### Searching among crystals of space group R3m for a crystal with a prescribed minimum optical phonon frequency

We search 12 crystals of space group R3m for a crystal with a minimum optical phonon frequency of 62.15 cm⁻¹, accepting deviations up to 3.00 cm⁻¹. Each candidate is calculated separately with SevenNet-0 in SevenNet. Values of the bulk modulus from earlier calculations are available for all candidates and are listed below.

| candidate | bulk modulus (GPa) |
|---|---|
| AlAuTeSe | 45.11 |
| Ga7As2P5 | 69.11 |
| GaAuTeSe | 44.38 |
| MgScGaO4 | 149.03 |
| Hf2NiPtGe2 | 139.94 |
| YSc2Al2N5 | 226.02 |
| Al2Ga5As6P | 64.19 |
| Ga5SbAs2P2 | 58.08 |
| InAuTeSe | 24.04 |
| Mg2Zn3O5 | 122.69 |
| ZnCd4Te4Se | 35.65 |
| Cd3PbSe4 | 38.43 |

In earlier results for crystals of space group R3m, those with a higher bulk modulus have mostly shown a higher minimum optical phonon frequency too, and the selection of candidates relies on this.

We begin with Cd3PbSe4, and the calculation gives 18.60 cm⁻¹. The result is below the target, so we continue with Mg2Zn3O5, a candidate with a higher bulk modulus (122.69 GPa), and obtain 60.32 cm⁻¹. That agrees with the target of 62.15 cm⁻¹ closely enough, so this is the crystal in question, and the search stops.